**Search over biaxial strain in the (001) plane for a target volume per atom of WMoSi3Ge (P4mm)**

This section records a search for the biaxial strain in the (001) plane at which the volume per atom of WMoSi3Ge (P4mm) equals 14.33 Å³ to within 0.03 Å³. All runs used r2SCAN in VASP. My runs can be set up at 0, +0.75, +1.5 and +2.25 % and nowhere else.

I started at 0 %, which gives 13.81 Å³.

The current value is too low. From physics, stretching a crystal usually gives it more volume. The next setting is therefore +0.75 %, and there the value is 13.98 Å³.

The linear estimate from the last two runs is about +2.29 %. I used +2.25 %, the nearest setting available, and it gives 14.33 Å³.

The result meets the target of 14.33 Å³ within the tolerance, so the search ends after three runs.